The question is at which pressure the minimum direct gap of ScAl2InN4 (P3m1) reaches 1.649 eV, within 0.005 eV. Calculations with PBE in SIESTA provide the answer. Only the settings 0, 1.5, 3 and 4.5 GPa can be examined, as the runs are restricted to these values.

The first calculation, at 0 GPa, gives 1.555 eV. With the first run placed at one end of the range of settings and its result too low, the remaining candidates all lay on one side, and the following run, at 1.5 GPa, gave 1.586 eV. The straight line connecting the two latest results crosses the target at about 4.5 GPa, and the nearest available choice, 4.5 GPa, gives 1.649 eV. That result falls within the tolerance, which brought the search to an end.

The following table gathers all of the runs described above, arranged in the order in which they were made.

| pressure (GPa) | minimum direct gap (eV) |
|---|---|
| 0 | 1.555 |
| 1.5 | 1.586 |
| 4.5 | 1.649 |